# Screening crystals of space group F-43m for a chosen density

In this section I try to find which of 9 crystals of space group F-43m has a density of 9.8 g/cm³ to within 0.3 g/cm³, calculating the density of one candidate after another with MACE-MPA-0 in MACE.

The table below lists the known mean atomic mass of all the candidates.

| candidate | mean atomic mass (u) |
|---|---|
| TiCo4W | 77.91 |
| V4AlS8 | 37.48 |
| MgTi4NiO8 | 28.75 |
| CaLaAgTeO6 | 51.05 |
| CoAg2Sn | 98.35 |
| Li2InNi | 46.85 |
| SrLaAgTeO6 | 55.80 |
| CdZnS2 | 60.48 |
| TaAlAgRu | 104.22 |

Earlier results for crystals of space group F-43m show that those with a higher mean atomic mass mostly also have a higher density, and this trend was used to guide the choice of candidates. The search begins with Li2InNi, for which the calculation gives 5.2 g/cm³. The result is too low, which points to a higher mean atomic mass. The next candidate is therefore CoAg2Sn, with a mean atomic mass of 98.35 u, and it gives 9.7 g/cm³. This meets the target of 9.8 g/cm³ within the tolerance, so the search ends with this crystal after two runs.